**Search among crystals that contain aluminium for a target transverse speed of sound**

Which of 11 crystals that contain aluminium has a transverse speed of sound of 4.24 km/s, within 0.20 km/s? Candidates are run in turn with PET-OMAD-S+D3(BJ) in UPET 0.3.1.

Starting point: mean nearest-neighbour distance per candidate, from earlier calculations.

```json
[
  {"candidate": "Sc5AlN6 (C2/m)", "mean nearest-neighbour distance (Å)": 2.16},
  {"candidate": "AlGaIn2As2P2 (Fmm2)", "mean nearest-neighbour distance (Å)": 2.42},
  {"candidate": "AlP (zinc blende)", "mean nearest-neighbour distance (Å)": 2.35},
  {"candidate": "Sc6AlN7 (R-3m)", "mean nearest-neighbour distance (Å)": 2.18},
  {"candidate": "AlIn4As5 (R3m)", "mean nearest-neighbour distance (Å)": 2.55},
  {"candidate": "AlGaInSbAs2 (C2)", "mean nearest-neighbour distance (Å)": 2.51},
  {"candidate": "AlN (P6_3/mmc)", "mean nearest-neighbour distance (Å)": 1.90},
  {"candidate": "Al5GaSb2P4 (Cm)", "mean nearest-neighbour distance (Å)": 2.39},
  {"candidate": "ScAl4InN6 (Cm)", "mean nearest-neighbour distance (Å)": 1.91},
  {"candidate": "AlIn2P3 (P3m1)", "mean nearest-neighbour distance (Å)": 2.43},
  {"candidate": "ScAl2InN4 (P-42m)", "mean nearest-neighbour distance (Å)": 1.96}
]
```

Guiding rule, from earlier results for crystals that contain aluminium: the mean nearest-neighbour distance and the transverse speed of sound mostly move in opposite directions, so a larger mean nearest-neighbour distance points to a lower transverse speed of sound. Run 1: AlGaIn2As2P2, 2.57 km/s. This is too low, so a crystal with a smaller mean nearest-neighbour distance is next: Sc5AlN6, with 2.16 Å. It gives 6.16 km/s. A straight line through the two latest points meets the target near a mean nearest-neighbour distance of 2.30 Å, so AlP (2.35 Å) is chosen. Result: 4.21 km/s. This is the crystal that was looked for, and the search ends.